We search for the biaxial strain in the (0001) plane that brings the maximum zone-centre phonon frequency without LO shift of LiCoO2 (R-3m) to 594.84 cm⁻¹ ± 1.00 cm⁻¹. All runs use PBEsol in VASP 6.6.1. The available settings are -1.5, -0.75, 0, +0.75 and +1.5 %. No other settings can be run.

We start at 0 %. The result is 586.84 cm⁻¹.

The result falls short of the target. With one point the direction is unknown, so we try +1.5 %, which gives 574.68 cm⁻¹.

A linear estimate from the last two runs puts the target near -0.99 %. We run at -0.75 %, the closest setting, and get 592.81 cm⁻¹.

We go further in the same direction, to -1.5 %. The result is 598.33 cm⁻¹.

No available setting meets the target. The results for the neighbouring settings -1.5 % and -0.75 % bracket 594.84 cm⁻¹, but both lie outside the tolerance. -0.75 % comes closest, at 592.81 cm⁻¹. Between the two, a straight line gives about -1.03 %.